For 9 crystals that contain thallium, the task is to find one whose density equals 9.2 g/cm³ within 0.1 g/cm³, by calculating the density of single candidates in UPET 0.3.1 with PET-OMat-S.

The table below lists the candidates together with their mean atomic mass, which is available beforehand.

\begin{tabular}{lr}
\hline
candidate & mean atomic mass (u) \\
\hline
Nd2Zn3Tl3 (Pmmm) & 137 \\
InTlCu2Se2S2 (P-4) & 84 \\
TlCu2Se2 (I4/mmm) & 98 \\
TlAgTeS (P1) & 118 \\
ZnTlAsSe (R3m) & 106 \\
NaTl (Fd-3m) & 114 \\
Al2GaTlSb4 (P-4m2) & 102 \\
Y3ZnTlAs4 (P-43m) & 93 \\
Tl3AsSe3 (R3m) & 132 \\
\hline
\end{tabular}

For crystals that contain thallium, earlier results indicate that the density is mostly higher where the mean atomic mass is higher. The candidates are chosen on this basis.

A first calculation for Y3ZnTlAs4 gave a density of 4.7 g/cm³.

Being below the target, the result points to a higher mean atomic mass. For Nd2Zn3Tl3 (mean atomic mass 137 u), the calculation gave 9.3 g/cm³.

The result lies within the tolerance, and the crystal is taken as the one that was looked for.